The aim is to find the share of P replaced by As at which the band gap of BP (wurtzite) reaches 0.823 eV, to within 0.010 eV. Calculations with PBEsol in the unnamed code are used for this. Runs can be performed only at 0, 25, 50, 75 and 100 %.

First run: 0.856 eV at 25 %. As the value is too high and the direction is not yet known, the next run is at 50 %. It yields 0.925 eV. The last step went the wrong way, so the next run is at 0 %, on the other side. It gives 0.825 eV. The search ends at 0 %: 0.825 eV, within tolerance, after three runs.